Which of 16 crystals of three elements has a shear modulus of 100.6 GPa, within 3.0 GPa? The shear modulus is calculated for one candidate at a time, with PBEsol in VASP 6.6.1.

Known volumes per atom from earlier calculations, listed by candidate:

| candidate | structure | volume per atom (Å³) |
|---|---|---|
| Ti3InN | Pm-3m | 14.30 |
| Ni2PtSi4 | R-3m | 13.50 |
| InNi3Bi | P-6m2 | 16.00 |
| Mg3SnO | Pm-3m | 16.38 |
| Zr2AlRu3 | P-3m1 | 15.67 |
| TmInAg2 | Heusler | 20.44 |
| Na2PdC2 | P-3m1 | 17.94 |
| W3GeO8 | Immm | 10.70 |
| TiAlAg | I4mm | 15.93 |
| GaAlP2 | I-42d | 20.30 |
| SrLiP | P6_3/mmc | 21.57 |
| Rb2PdC2 | P-3m1 | 25.83 |
| K2AuBi | Cmcm | 34.32 |
| RuWO5 | Amm2 | 12.80 |
| HfSi2C3 | Cmc2_1 | 11.73 |
| KNaBr2 | P4/mmm | 31.10 |

Known trend for crystals of three elements: as volume per atom rises, shear modulus mostly falls. The choice of candidates follows this. The first candidate is InNi3Bi. Its shear modulus comes out as 44.0 GPa. Too low. So the next pick has a smaller volume per atom. W3GeO8, with 10.70 Å³, gives 101.2 GPa. The target was 100.6 GPa. This crystal meets it. No further candidates are needed.